The question was at which biaxial strain in the (001) plane the phonon-limited electron mobility at 300 K in the strained plane of AlInAs2 (P-4m2) reached 3445.08 cm²/(V s), within 10.00 cm²/(V s). It was answered with PBEsol calculations in Quantum ESPRESSO. Mobilities combine HSE06 bands (VASP) with GGA electron–phonon couplings (Quantum ESPRESSO). Runs were available for 0, +0.75, +1.5 and +2.25 %, and only for these.

At 0 %, the starting point, the result was 3262.73 cm²/(V s). The value from the first run was too low. That run had used an extreme setting, so all remaining settings lay on one side of it, and +0.75 % came next, giving 3359.93 cm²/(V s). A linear estimate from the last two runs put the target at about +1.41 %. The run was made at +1.5 %, the closest setting available, and gave 3440.11 cm²/(V s). The search ended here, since the result was within the tolerance.